## Which pressure gives RbCl (rock salt) the wanted mean nearest-neighbour distance

Finding the pressure at which the mean nearest-neighbour distance of RbCl (rock salt) is 3.1029 Å, within 0.0100 Å, took several PBE calculations in CP2K 2026.2, which I describe below. Bear in mind that the calculations can be set up at 0, 1.5, 3, 4.5 and 6 GPa and at no other settings.

The first setting was 0 GPa, with a result of 3.3567 Å. Since the value was too high and pressure usually brings the atoms closer together, the sensible next step was 3 GPa. It gave 3.1973 Å. Drawing a straight line through the last two results puts the target at roughly 4.8 GPa. The closest setting I could use was 4.5 GPa, and there the result was 3.1464 Å. A linear estimate from the last two runs gives roughly 5.8 GPa, and since 6 GPa is the nearest available setting, I ran that and obtained 3.1046 Å. Since this lies within the tolerance, the search was complete after four runs.

Here are all the runs I just described, in the order I made them:

| pressure (GPa) | mean nearest-neighbour distance (Å) |
|---|---|
| 0 | 3.3567 |
| 3 | 3.1973 |
| 4.5 | 3.1464 |
| 6 | 3.1046 |